Aim: among 10 crystals of two elements, find one with a longitudinal speed of sound of 4.8 km/s (tolerance 0.1 km/s). Each candidate is calculated in turn with PBEsol+D3(BJ), using SIESTA.

Earlier calculations already give the volume per atom of every candidate. Listed below.

| candidate | structure | volume per atom (Å³) |
|---|---|---|
| ZnTe | wurtzite | 27.842 |
| InAs | Pa-3 | 25.154 |
| MgSe | zinc blende | 25.909 |
| GeO2 | rutile | 9.556 |
| NaCl | rock salt | 20.944 |
| InAs | wurtzite | 27.928 |
| SiC | P6_3mc | 10.308 |
| InAs | zinc blende | 27.908 |
| GaN | wurtzite | 11.316 |
| CuCl | zinc blende | 18.314 |

Past results for crystals of two elements: where the volume per atom is larger, the longitudinal speed of sound is mostly lower. Choosing candidates on that basis. Started with InAs (Pa-3). Its longitudinal speed of sound comes out at 3.9 km/s. Too low, so next a crystal with a smaller volume per atom: NaCl (volume per atom 20.944 Å³), which gives 4.8 km/s. This is the crystal sought (target 4.8 km/s). Search stopped after two runs.